Selecting among crystals that contain germanium by effective electron mass

For 13 crystals that contain germanium, the effective electron mass is calculated with vdW-DF-C09 in SIESTA 5.4.2, candidate by candidate, until one reaches 0.24 mₑ within 0.01 mₑ. The table below collects the band gap of all candidates, as obtained in earlier calculations.

| candidate | band gap (eV) |
|---|---|
| GeSnN2 (Ima2) | 0.550 |
| MgZn3Ge2O8 (R-3m) | 1.490 |
| Hf2SiGeO8 (C2/m) | 1.366 |
| Ge4Se3S (Pm) | 0.581 |
| Hf2GeO6 (C222) | 4.346 |
| MgZnGeO4 (Imma) | 1.784 |
| TiGe4SnO12 (C2) | 2.631 |
| Ge2Sb2Te4S (R3m) | 0.316 |
| Ge3Sn3N8 (Pm) | 0.334 |
| SiGeSn2O8 (C2/m) | 0.891 |
| Mg2GeO4 (spinel) | 2.893 |
| GeSnO4 (I-4m2) | 0.645 |
| Ge3Sn3N8 (R3) | 0.805 |

The choice of candidate follows a trend from earlier results for crystals that contain germanium: where the band gap is larger, the effective electron mass is mostly larger as well.

Calculation of GeSnO4 comes first and gives 0.21 mₑ. Since the value is below the target, a crystal with a larger band gap is chosen next. This is SiGeSn2O8, at 0.891 eV, and it gives 0.20 mₑ. Against expectation, SiGeSn2O8 moves the result away from the target. Since band gap does not account for everything, the search proceeds. With the value too low, MgZn3Ge2O8 follows, with a larger band gap of 1.490 eV. It yields 0.24 mₑ. The value meets the target 0.24 mₑ within the tolerance, so this crystal is the result of the search.